Matching a wanted band gap within crystals of space group C2/m

Among 10 crystals of space group C2/m, we look for one with a band gap of 2.5 eV, within 0.1 eV. Each candidate is calculated in turn with revPBE in Quantum ESPRESSO 7.5. Before these calculations, the crystal structures had been relaxed with PBEsol. The table below gives the known mean atomic mass of every candidate.

<table>
<tr><th>candidate</th><th>mean atomic mass (u)</th></tr>
<tr><td>TiAl</td><td>37.4</td></tr>
<tr><td>CdCu2SnO4</td><td>52.8</td></tr>
<tr><td>Si6GeSnO16</td><td>25.7</td></tr>
<tr><td>ScGaO3</td><td>32.5</td></tr>
<tr><td>WN</td><td>98.9</td></tr>
<tr><td>NaCrO2</td><td>26.7</td></tr>
<tr><td>AgBiO2</td><td>87.2</td></tr>
<tr><td>NaLiAl2O4</td><td>18.5</td></tr>
<tr><td>Si3SnO8</td><td>27.6</td></tr>
<tr><td>ScInO3</td><td>41.6</td></tr>
</table>

Within crystals of space group C2/m, earlier results link a higher mean atomic mass to a smaller band gap in most cases. This points the search to the next candidate.

For Si3SnO8, calculated first, the result is 3.4 eV.

Since the value exceeds the target, ScInO3 follows, with a higher mean atomic mass of 41.6 u. It yields 3.1 eV.

To lower the result, we choose CdCu2SnO4, whose mean atomic mass of 52.8 u is higher. The calculation gives 0.2 eV.

No crystal meeting the condition was found in three runs. Taken together with the guiding rule, the results narrow the wanted mean atomic mass to the interval between 41.6 u and 52.8 u. The untried candidates all lie outside it, so the search ends. The closest value obtained was 3.1 eV, for ScInO3.